The lattice parameter b of Al3GaIn2Sb6 (Cm) is to be brought to 4.5103 Å (tolerance 0.0200 Å) by varying the share of Sb replaced by As. Each run uses PET-OMat-S in UPET 0.3.1. Only the following settings are open for runs: 0, 16.7, 66.7, 83.3 and 100 %.

Run 1, at 83.3 %, gives 4.2172 Å. Below target. To find the direction, a second run at 66.7 %: 4.2754 Å. Still short of the target. Next run further on, at 16.7 %: 4.4496 Å. Same direction, further: run at 0 %, giving 4.4995 Å. The target was 4.5103 Å, and this result is within tolerance. Done.